## Finding the biaxial strain in the (001) plane at which Sr2NbRuO6 (I4/m) reaches a target volume per atom

To find the biaxial strain in the (001) plane that gives Sr2NbRuO6 (I4/m) a volume per atom of 12.94 Å³ (within 0.01 Å³), I ran a series of MACE-MPA-0 calculations in MACE. Runs can be set up at -1.5, -1, -0.5 and 0 %, but not at any setting other than these.

A first run at -0.5 % comes out at 13.00 Å³. So far the result is too high, and because stretching a crystal usually gives it more volume, the search moves to -1.5 %. That run gives 12.87 Å³. The linear estimate from the last two runs is about -0.96 %. The nearest setting I can use is -1 %, and it gives 12.94 Å³. That is within tolerance of the target, so the search stops here.